Target: a mean nearest-neighbour distance of 2.5603 Å for TaAl2W3Mo2 (C2), within 0.0010 Å. Variable: biaxial strain in the (001) plane. Method: PET-OMat-S in UPET. Runs are available only at -1.5, -1, -0.5 and 0 %.

First run, at 0 %: 2.5770 Å. The last result was too high. Given that stretching a crystal usually moves its atoms apart, -0.5 % is chosen next. It yields 2.5684 Å. The last two runs, joined by a straight line, put the target near -0.97 %. The run at -1 %, the closest setting available, gives 2.5602 Å. This meets the target of 2.5603 Å within tolerance, so no further runs are needed.

The table gives every run in chronological order.

```
strain (%)  mean nearest-neighbour distance (Å)
0                                        2.5770
-0.5                                     2.5684
-1                                       2.5602
```